### Finding the pressure that gives LiNbO2 (P6_3/mmc) a desired effective electron mass

At which pressure does the effective electron mass of LiNbO2 (P6_3/mmc) come to 1.50 mₑ, within a tolerance of 0.01 mₑ? To answer this, a series of r2SCAN calculations was run in VASP 6.6.1. The crystal structures used in these calculations had previously been relaxed with PBEsol. Calculations are available only at 0, 4, 8 and 16 GPa, so the answer can be given only in terms of these settings.

At 16 GPa, the initial run produces 1.42 mₑ.

With the first run at one end of the range producing a value that was too low, only settings lying on one side were left to examine. Of these, 8 GPa came next, and the result was 1.50 mₑ. This lies within the tolerance of the target, and the search therefore ends here.